Using MACE with MACE-MPA-0+D3(BJ), I went through 9 crystals of space group P4/mbm that contain oxygen one at a time to find one with a formation energy of -2.84 eV/atom, within 0.04 eV/atom. We already have the mean nearest-neighbour distance for all candidates from earlier calculations:

\begin{tabular}{lr}
\hline
candidate & mean nearest-neighbour distance (Å) \\
\hline
LiTaO3 & 2.06 \\
Sr2HfTiO6 & 2.12 \\
NaTaO3 & 2.09 \\
NaNbO3 & 2.10 \\
Sr2ZrHfO6 & 2.19 \\
SrHfO3 & 2.19 \\
SrZrO3 & 2.21 \\
SrTiO3 & 2.12 \\
NaSbO3 & 2.07 \\
\hline
\end{tabular}

Earlier results for crystals of space group P4/mbm that contain oxygen show that those with a larger mean nearest-neighbour distance mostly have a lower formation energy. That guides which candidate to try.

1. Candidate 1 is Sr2ZrHfO6, with a formation energy of -3.56 eV/atom.
2. That's too low, so next is a crystal with a smaller mean nearest-neighbour distance: Sr2HfTiO6, at 2.12 Å. It gives -3.51 eV/atom.
3. Too low. Going to a smaller mean nearest-neighbour distance, I picked LiTaO3 (2.06 Å), which gives -2.82 eV/atom.

This crystal fits the target of -2.84 eV/atom. The search ends here.